For Zr2Hf2Se3S5 (single layer), we searched for the biaxial strain in its plane that brings the ionisation energy to 6.23 eV, allowing a deviation of 0.02 eV, using PBE as implemented in VASP. Runs are available at -1.5, 0, +1.5 and +3 % and at no other settings.

Our first calculation was done at -1.5 %. It yields 5.85 eV. Because the first run was already at a limit of the range and came out too low, the remaining choices all fall on one side. 0 % was next in line and produced 5.98 eV. The linear estimate based on the last two runs is about +2.9 %. Running at +3 %, the nearest setting on offer, gives 6.22 eV. This is close enough to 6.23 eV to satisfy the tolerance, and the search stops at this point.